## Matching a set maximum zone-centre phonon frequency without LO shift within crystals that contain chlorine

This entry identifies which of 14 crystals that contain chlorine has a maximum zone-centre phonon frequency without LO shift of 450.2 cm⁻¹, within 20.0 cm⁻¹. It calculates the maximum zone-centre phonon frequency without LO shift for one candidate at a time with PBE+D3(BJ) in VASP 6.6.1. Earlier calculations provide the mean nearest-neighbour distance of every candidate. The table shows these values.

| candidate | structure | mean nearest-neighbour distance (Å) |
|---|---|---|
| ZnCdCl4 | P2/m | 2.508 |
| WMoP2Cl2 | P-6m2 | 2.494 |
| SnPbCl6 | R3 | 2.522 |
| BiSCl | Pnma | 2.730 |
| Zn2PCl | P3m1 | 2.337 |
| CaMg2Cl6 | C2/m | 2.522 |
| CdCl2 | P-4m2 | 2.496 |
| KNbCl6 | F-43m | 2.504 |
| LiAlNCl | R3m | 2.131 |
| Sb2I3Cl3 | P31m | 2.823 |
| LiYNCl | R3m | 2.378 |
| ZrNCl | Pmmn | 2.296 |
| LiInNCl | R3m | 2.291 |
| LiGaNCl | R3m | 2.125 |

For crystals that contain chlorine, earlier results link a larger mean nearest-neighbour distance to a lower maximum zone-centre phonon frequency without LO shift in most cases. The choice of the next candidate follows this trend.

1. The first result, for LiAlNCl, is 642.4 cm⁻¹.
2. Since the value lies above the target, the search picks LiYNCl, whose mean nearest-neighbour distance of 2.378 Å is larger. It gives 458.5 cm⁻¹.

This crystal is the one the search looks for, so the search stops here.